Task: find the biaxial strain in the (0001) plane at which the minimum direct gap of SiGe3 (R3m) reaches 0.82 eV within 0.01 eV, using LDA calculations in CP2K 2026.2. The search is restricted to the settings -2.25, -1.5, -0.75 and 0 %.

First, at 0 %, the result is 0.54 eV. Since the first run, at an end setting, already gave a value that is too low, only one side is left. Next: -1.5 %, giving 0.74 eV. A linear estimate puts the target at about -2.10 %, so -2.25 % is next and gives 0.82 eV. The result is close enough to 0.82 eV, so the search is complete after three runs.